Screening crystals that contain iodine for a chosen effective electron mass

Task: among 8 crystals that contain iodine, find one whose effective electron mass is 0.30 mₑ, within 0.02 mₑ. Candidates are computed one after another. We use BLYP+D3 in SIESTA.

The band gap of every candidate is known from earlier calculations. It is shown below.

```
candidate             band gap (eV)
Sr2I3Br (P3m1)                 4.03
Rb2Au2I3Cl3 (Fmm2)             0.34
Ca2I3Br (P3m1)                 3.68
K2Au2I3Cl3 (Fmm2)              0.31
Cs3Sn2PbI9 (P-3m1)             0.80
Cs3SnPb2I9 (P-3m1)             1.09
Rb2Mg2I3Br3 (P-6m2)            3.25
CsRbMg2I3Br3 (P-6m2)           3.32
```

For crystals that contain iodine, band gaps and effective electron masses mostly rise together in earlier results. So a larger band gap points to a larger effective electron mass. The choice follows this rule. First candidate: K2Au2I3Cl3, with an effective electron mass of 0.15 mₑ. The value falls short of the target. We pick a larger band gap. Cs3SnPb2I9 has 1.09 eV and yields 0.15 mₑ. This is too low. So a crystal with a larger band gap comes next. That is Rb2Mg2I3Br3, with a band gap of 3.25 eV. It gives 0.28 mₑ. The result meets 0.30 mₑ. So this crystal is the answer.